Finding the biaxial strain in the (001) plane at which ZrFe2Si2 (I4/mmm) reaches a chosen strain normal to the plane

Calculations with PBE in VASP are used to find out which biaxial strain in the (001) plane brings the strain normal to the plane of ZrFe2Si2 (I4/mmm) to 1.282 %, to within 0.200 %. No settings other than -2.4, -1.2, +1.2 and +2.4 % can be used in the calculations.

At +1.2 %, the first calculation gives -1.203 %. Because a crystal that is stretched in a plane usually gets thinner across it, and the value at this point is too low, it makes sense to move to -1.2 %. This run gave 1.280 %. This is within the tolerance of the target, so the search ends here.